ScAlMgO4 (R3m): the biaxial strain in the (0001) plane that gives a wanted band gap

We searched for the biaxial strain in the (0001) plane that brings the band gap of ScAlMgO4 (R3m) to 4.118 eV within 0.008 eV, using LDA (VWN) in FLEUR. The geometries come from an earlier PBE relaxation. The possible settings are 0, +0.5, +1 and +1.5 %, and no others.

A first calculation at +0.5 % yields 4.061 eV. This falls short of the target, but a single run cannot show the direction. At +1.5 %, the second run yields 3.957 eV. From a straight line through the last two runs, the estimate is −0.05 %. The run at 0 %, nearest to it, gives 4.113 eV. That is within tolerance, so no further run is needed. The search took three runs.